We looked for the biaxial strain in the (10-10) plane at which the volume per atom of KIn9CoNi (P-6m2) comes to 23.795 Å³, give or take 0.070 Å³. All runs were done with PBEsol in Quantum ESPRESSO 7.5. Keep in mind that results exist only at -2.4, -1.2, 0, +1.2 and +2.4 %.

At 0 %, the first result is 23.041 Å³.

So far the result is too low. We know that stretching a crystal usually gives it more volume, so the search moves to +2.4 %. That run gives 23.753 Å³.

It is within the tolerance, so the search is done after two runs.